**A crystal with the wanted c-axis Drude plasma energy among crystals that contain boron**

We looked for a crystal with a c-axis Drude plasma energy of 3.53 eV, give or take 0.20 eV, among 11 crystals that contain boron. Candidates were calculated one by one with r2SCAN in VASP 6.6.1.

Here is the volume per atom for each candidate, taken from earlier calculations.

| candidate | volume per atom (Å³) |
|---|---|
| Sc2BC2 (I4/mmm) | 11.912 |
| AlB2 (P6/mmm) | 8.431 |
| NbVB (P3m1) | 13.074 |
| ReB2 (P6_3/mmc) | 9.112 |
| TaB2 (P6/mmm) | 9.142 |
| MoB2 (P6/mmm) | 8.745 |
| YB2 (P6/mmm) | 12.148 |
| MgB2 (P6/mmm) | 9.510 |
| Y2B (R-3m) | 26.593 |
| ZrB2 (P6/mmm) | 10.289 |
| NbB2 (P6/mmm) | 9.345 |

The choice is guided by earlier results for crystals that contain boron, where the c-axis Drude plasma energy is mostly lower when the volume per atom is larger.

The first candidate is TaB2, with a c-axis Drude plasma energy of 9.60 eV. The result is above the target, so the next candidate should have a larger volume per atom. Y2B, with 26.593 Å³, comes out at 2.43 eV. Since that is too low, we pick NbVB, whose volume per atom is smaller at 13.074 Å³. Its result is 3.53 eV. So this is the crystal we were looking for.